### Finding a crystal with a wanted density of states near the Fermi level among crystals that contain ruthenium

Goal of this workflow: among 12 crystals that contain ruthenium, find one whose density of states near the Fermi level is within 0.020 states/eV per atom of 0.615 states/eV per atom. The candidates are calculated one at a time in the unnamed plane-wave code at the r2SCAN level. Here is the mean nearest-neighbour distance for each candidate, as found in earlier calculations.

```
candidate,structure,mean nearest-neighbour distance (Å)
Nb4Ru2CN,P-3m1,2.3154
IrRu,P4/nmm,2.6827
NbRu2,I4/mmm,2.6262
Ti3Ru2Mo,P4/mmm,2.6724
ZrTaNbRu3,P4mm,2.7190
Ni2PdRuSi2Ge2,Pm,2.3609
Ta2CuRu,Cmmm,2.7466
V5Ru,Cmmm,2.5557
CoNiRuSi6,Imm2,2.3195
Co3Ru3WMo,Pm,2.5631
Hf2RuC,P6_3/mmc,2.4045
Ba2NbRuO6,P4/mmm,2.1605
```

The search draws on a trend seen in earlier results for crystals that contain ruthenium: a larger mean nearest-neighbour distance mostly comes with a higher density of states near the Fermi level.

1. For Ni2PdRuSi2Ge2, the first candidate, we get 0.259 states/eV per atom.
2. That is too low, so we move to a crystal with a larger mean nearest-neighbour distance: NbRu2, at 2.6262 Å. It gives 0.743 states/eV per atom.
3. A straight line through the last two results puts the target at a mean nearest-neighbour distance of about 2.5560 Å. Of the candidates left, V5Ru comes nearest with 2.5557 Å, and it gives 0.967 states/eV per atom.
4. The result for V5Ru moved away from the target, against the rule of thumb, so mean nearest-neighbour distance is clearly not the only thing that matters. We need to come down, so we try Hf2RuC, whose mean nearest-neighbour distance of 2.4045 Å is smaller. The calculation gives 0.599 states/eV per atom.

This is the crystal we were looking for, and the search ends here.